Choosing the strain along [100] under uniaxial stress for a wanted mean nearest-neighbour distance of TaW2 (Fmmm)

Which strain along [100] under uniaxial stress brings the mean nearest-neighbour distance of TaW2 (Fmmm) to 2.7198 Å, within 0.0009 Å? PBEsol calculations in VASP 6.6.1 give the answer. We can run at -2, -1, 0, +1 and +2 % only.

The first run, at +2 %, gives 2.7371 Å. Stretching a crystal usually moves its atoms apart. With the current value too high, the next setting is +1 %, which yields 2.7325 Å.

Drawing a straight line through the last two results puts the target near −1.8 %. The closest available setting is −2 %, which gives 2.7198 Å. With this result inside the tolerance, the search is complete.